Calculations with PBE (Quantum ESPRESSO) were run on one candidate after the other to find which of 13 crystals of space group P6/mmm has a density of states near the Fermi level of 0.871 states/eV per atom, with a tolerance of 0.020 states/eV per atom. Prior to computing the properties, each structure was relaxed with PBEsol. The mean atomic mass is already known for every candidate and is listed below.

```
candidate  mean atomic mass (u)
FeSn                         87
SrGa2                        76
FeB2                         26
LaNi2Si3                     57
BaSi2                        64
YRu3Si2                      75
CuSn                         91
CrB2                         25
RbLi4La                      42
YIn3Si2                      82
IrSn                        155
ZrTi2                        62
YAg3Si2                      78
```

The choice of candidates was guided by earlier results for crystals of space group P6/mmm, in which those with a higher mean atomic mass mostly show a lower density of states near the Fermi level.

The search opens with LaNi2Si3, whose density of states near the Fermi level comes out at 0.468 states/eV per atom. Below target. Next is CrB2, chosen for its lower mean atomic mass (25 u), with the result 0.868 states/eV per atom. Hence this crystal is the one being looked for, and no further candidates need to be examined.